Here the search runs over 10 films that contain oxygen, seeking an electron affinity of 4.63 eV within 0.10 eV. We compute one candidate at a time, with vdW-DF-cx in SIESTA 5.4.2. Before these calculations, the structures were relaxed using PBEsol, which is not the method used for the values here.

The band gap of each candidate is known from earlier calculations and is listed below.

| candidate | crystal structure | film | band gap (eV) |
|---|---|---|---|
| In2Ag3BiO6(010) | C2/m | 10.2 Å | 1.6 |
| HfTiO4(010) | P2_12_12 | 10.1 Å | 2.9 |
| Li2NbBiO6(11-20) | R-3 | 5.2 Å | 1.1 |
| AlInO3(11-20) | R3c | 10.3 Å | 1.8 |
| MgTaNbO6(100) | P-42_1m | 7.1 Å | 2.7 |
| Y2SO2(11-20) | P-3m1 | 7.5 Å | 2.5 |
| NbAlO4(100) | C2/m | 11.6 Å | 3.3 |
| InAgO2(11-20) | R-3m | 8.2 Å | 0.5 |
| LiLa2TaO6(010) | P2_1/c | 11.5 Å | 3.5 |
| La2O3(001) | P-3m1 | 6.0 Å | 4.1 |

We choose with a rule drawn from earlier results for films that contain oxygen: a larger band gap mostly means a smaller electron affinity. We start with NbAlO4(100), whose electron affinity comes out as 4.40 eV. That is too low, so next we take a crystal with a smaller band gap: HfTiO4(010), whose band gap is 2.9 eV. It gives 3.75 eV. This is a step in the wrong direction: HfTiO4(010) departs from the target despite the rule of thumb. So the band gap does not decide everything, and we carry on. To bring the value up, we pick Y2SO2(11-20), whose band gap of 2.5 eV is smaller. This yields 1.79 eV. Contrary to the rule of thumb, Y2SO2(11-20) takes us further from the target. The band gap is clearly not the only factor, and the search goes on. To bring the value up, we pick InAgO2(11-20), whose band gap of 0.5 eV is smaller. This yields 4.57 eV. Since the result lies within the tolerance, this is the crystal sought and no further candidates need checking.